To find which of 12 films that contain magnesium reaches an ionisation energy of 3.47 eV within 0.10 eV, we ran r2SCAN+rVV10 calculations in VASP, one candidate at a time. Before these calculations, all structures had already been relaxed with PBE.

Each candidate's band gap had been calculated earlier. These values are given below.

```
candidate,crystal structure,film,band gap (eV)
MgTi2O5(001),Cmcm,10.1 Å,2.62
MgS(10-10),P6_3mc,3.5 Å,1.50
MgSiO3(0001),R-3,9.1 Å,4.70
MgZnTe2(11-20),P3m1,4.5 Å,3.21
KMgSb(100),P4/nmm,19.4 Å,1.43
MgZrN2(11-20),R-3m,4.8 Å,0.16
Mg2BeCd2Te5(11-20),R3m,6.8 Å,2.20
MgSiP2(010),Pna2_1,8.1 Å,1.82
MgZnO2(11-20),P3m1,9.9 Å,2.47
Mg2Sn(111),antifluorite,11.8 Å,0.44
MgO(110),rock salt,9.0 Å,2.51
Sr2MgB2O6(100),C2/m,8.0 Å,3.86
```

Among films that contain magnesium, a larger band gap had mostly gone with a higher ionisation energy in earlier results, and we chose candidates accordingly. First calculated was MgS(10-10), with an ionisation energy of 4.90 eV. The value was above the target. We moved to a smaller band gap and took MgZrN2(11-20) (0.16 eV), which gave 3.55 eV. This crystal met 3.47 eV, which ended the search after two runs.